Aim: among 15 crystals that contain titanium, find one with an elastic constant C33 of 742.86 GPa (tolerance 20.00 GPa). Each candidate is calculated in turn with PBEsol, using the unnamed code.

Formation energy for each candidate, from earlier calculations:

```json
[
  {"candidate": "ZrTiCo2Sb2", "structure": "P-4m2", "formation energy (eV/atom)": -0.751},
  {"candidate": "TiCuAg", "structure": "P3m1", "formation energy (eV/atom)": 0.099},
  {"candidate": "TiMoSiC", "structure": "P6_3mc", "formation energy (eV/atom)": -0.626},
  {"candidate": "TiV2N", "structure": "P4/nmm", "formation energy (eV/atom)": -0.990},
  {"candidate": "TiMoCN", "structure": "P4mm", "formation energy (eV/atom)": -0.807},
  {"candidate": "ZrTiGe", "structure": "P4/nmm", "formation energy (eV/atom)": -0.507},
  {"candidate": "TiNbPC", "structure": "P4/mmm", "formation energy (eV/atom)": -0.611},
  {"candidate": "TiMo3N4", "structure": "P-6m2", "formation energy (eV/atom)": -0.882},
  {"candidate": "Ti2Al5Mo", "structure": "P4/mmm", "formation energy (eV/atom)": -0.331},
  {"candidate": "Ti2Ni3S2", "structure": "R-3m", "formation energy (eV/atom)": -0.534},
  {"candidate": "TiTaNb2C4", "structure": "I-4m2", "formation energy (eV/atom)": -0.754},
  {"candidate": "TiCuRu2", "structure": "P4/mmm", "formation energy (eV/atom)": -0.174},
  {"candidate": "TiAlNiRh", "structure": "P4mm", "formation energy (eV/atom)": -0.725},
  {"candidate": "Ca2ZrTiO6", "structure": "P4/mmm", "formation energy (eV/atom)": -3.164},
  {"candidate": "Ti3C2N", "structure": "I4/mmm", "formation energy (eV/atom)": -1.288}
]
```

In earlier results for crystals that contain titanium, a lower elastic constant C33 was mostly found together with a higher formation energy. This steers the choice.

For TiTaNb2C4, taken first, the calculated elastic constant C33 is 717.74 GPa.

That is below the target. Moved to a lower formation energy with TiMo3N4, at −0.882 eV/atom. Result: 752.10 GPa.

This crystal meets the target of 742.86 GPa. Search ended after two runs.